We seek the biaxial strain in the (001) plane at which BaPbO3 (Imma) attains a density of 8.035 g/cm³, within 0.010 g/cm³, using PBEsol calculations in SIESTA. Calculations are, however, available only at 0, +0.8, +1.6 and +2.4 %, so the answer must be drawn from these settings alone.

The first run, at 0 %, gives 8.120 g/cm³. Because stretching a crystal usually lowers its density, a value that is too high indicates which side of the range to explore. The next run, at +1.6 %, yields 7.963 g/cm³. Drawing a straight line through the two most recent results, one expects the target at roughly +0.87 %. At +0.8 %, the nearest available setting, the value is 8.041 g/cm³. As this is within the tolerance of the target, the search is complete, having required three runs in all.

All the runs discussed in this section are collected below, in order of execution.

| strain (%) | density (g/cm³) |
|---|---|
| 0 | 8.120 |
| 1.6 | 7.963 |
| 0.8 | 8.041 |